Selecting among crystals that contain gallium by minimum direct gap

Among 8 crystals that contain gallium, the one with a minimum direct gap of 0.81 eV, within 0.20 eV, was sought by calculating one candidate after another with GLLB-SC in GPAW. The geometries were taken from an earlier relaxation with PBE.

Known values of the mean atomic mass for all candidates are collected in the following table.

| candidate | mean atomic mass (u) |
|---|---|
| AlGa5As6 (Cm) | 69 |
| AlGaCu2O4 (P-3m1) | 36 |
| CsGaS2 (C2/c) | 67 |
| GaN (zinc blende) | 42 |
| NaGaSi2O6 (C2/c) | 24 |
| AlGa6InP8 (Pm) | 50 |
| TaGaO4 (Cmc2_1) | 52 |
| K2Li3GaO4 (P2_1/c) | 23 |

Earlier results for crystals that contain gallium show that those with a higher mean atomic mass mostly have a smaller minimum direct gap, and this guided the choice of candidates. Starting with TaGaO4, the calculation yields 4.47 eV. Since the result lies above the target, the next candidate has a higher mean atomic mass. It is AlGa5As6, at 69 u, and it gives 0.85 eV. This is the crystal the search was looking for, so no further candidates were examined.